The task is to find which of 10 crystals of space group Pnma has a maximum zone-centre phonon frequency without LO shift of 3684.33 cm⁻¹, within 20.00 cm⁻¹. For this, the maximum zone-centre phonon frequency without LO shift of one candidate after another is calculated with SevenNet-l3i5, using SevenNet 0.13.0. Earlier calculations have provided the bulk modulus of all candidates. They are collected in the following table.

| candidate | bulk modulus (GPa) |
|---|---|
| PtSi | 156.0 |
| HfTaSi | 150.7 |
| Na2HIO | 11.2 |
| CoReP | 287.2 |
| Sc2SnO5 | 82.8 |
| NbReP | 283.4 |
| Al2SnO5 | 125.8 |
| In2SnO5 | 93.5 |
| CuAsO | 61.5 |
| MgGeO3 | 186.1 |

For crystals of space group Pnma, the bulk modulus and the maximum zone-centre phonon frequency without LO shift have mostly moved in opposite directions in earlier results: a higher bulk modulus went with a lower maximum zone-centre phonon frequency without LO shift. The next candidate is chosen on this basis.

A value of 819.76 cm⁻¹ is obtained for In2SnO5, the first candidate. A lower bulk modulus should bring the value up, so Na2HIO is chosen, with 11.2 GPa. Its result is 3688.54 cm⁻¹. This crystal is therefore the one that was looked for, and the search is complete.